The question was which of 12 crystals that contain barium has an elastic constant C13 of 51.4 GPa, to within 1.0 GPa. I calculated the elastic constant C13 for one candidate at a time with PET-OMat-S+D3(BJ) in UPET.

Earlier calculations already give us the mean nearest-neighbour distance for every candidate, listed here:

| candidate | mean nearest-neighbour distance (Å) |
|---|---|
| Ba3Se2S (P-6m2) | 3.251 |
| BaBeS2 (P3m1) | 2.326 |
| BaTa2Nb2O11 (R-3m) | 1.937 |
| BaCd2AsP (P4mm) | 2.759 |
| BaBeTe2 (P3m1) | 2.661 |
| BaNb2P2O11 (R-3m) | 1.742 |
| BaMg2AsP (P4mm) | 2.671 |
| BaBeSe2 (P3m1) | 2.452 |
| Ba2PI (R-3m) | 3.307 |
| BaPb2P2 (P-3m1) | 2.861 |
| BaCa2AsP (P4mm) | 2.846 |
| BaSrZr2O6 (P4/mmm) | 2.261 |

Earlier results for crystals that contain barium show that those with a larger mean nearest-neighbour distance mostly have a lower elastic constant C13, and I used that to guide the choice. BaMg2AsP was calculated first and gave an elastic constant C13 of 31.2 GPa. The value falls short, which calls for a smaller mean nearest-neighbour distance. BaTa2Nb2O11, with 1.937 Å, gave 51.2 GPa. This crystal fits the target, so no further candidates needed checking.